Band gap of Al2O3 (corundum) as a function of biaxial strain in the plane normal to [001]

For Al2O3 (corundum), the band gap is to be brought to 6.19 eV, within 0.03 eV, by choice of biaxial strain in the plane normal to [001]. Each run is a calculation with PBEsol in the unnamed code. Admissible settings: -3, -2.25, -1.5, -0.75 and 0 %. No intermediate values can be computed.

At 0 %, the first run yields 6.03 eV. The first run used a setting at one end of the range, and its value was too low. Only settings on one side remain, so the next run uses -0.75 %. It gives 6.19 eV. This meets the target: at -0.75 %, the value is 6.19 eV. The search took two runs.